In this example, the question is at which biaxial strain in the (001) plane the maximum zone-centre phonon frequency without LO shift of Co2P (antifluorite) reaches 426.7 cm⁻¹, within 1.0 cm⁻¹. To answer it, we run calculations with LDA in SIESTA 5.4.2. Keep in mind that runs can only be done at the following settings: 0, +0.75, +1.5 and +2.25 %.

As a first run, we take 0 %. This gives 443.8 cm⁻¹. At this point the search has one direction open: the first run used an end setting and its value was too high. So +0.75 % is next, and it gives 436.2 cm⁻¹. From the last two runs, a linear estimate puts the target at roughly +1.69 %. We take +1.5 %, the nearest available setting, and obtain 427.1 cm⁻¹. Since this lies within the tolerance, no further runs are needed.